SnPbSe2 (R-3m): which strain along [11-20] under uniaxial stress gives a volume per atom of 28.003 Å³, to within 0.020 Å³? Calculations with PBEsol in SIESTA should answer this. The available settings are 0, +1.2, +2.4 and +3.6 %. No runs are possible between or beyond them.

At 0 % the result is 27.773 Å³. The result is too low, and stretching a crystal usually gives it more volume. Moved to +1.2 % accordingly, which gives 27.889 Å³. A straight line through the last two runs reaches the target at about +2.4 %. Nearest available setting is +2.4 %, which gives 28.010 Å³. That meets the target of 28.003 Å³ within tolerance. No further runs needed.

Summary of the runs above, earliest first.

| strain (%) | volume per atom (Å³) |
|---|---|
| 0 | 27.773 |
| 1.2 | 27.889 |
| 2.4 | 28.010 |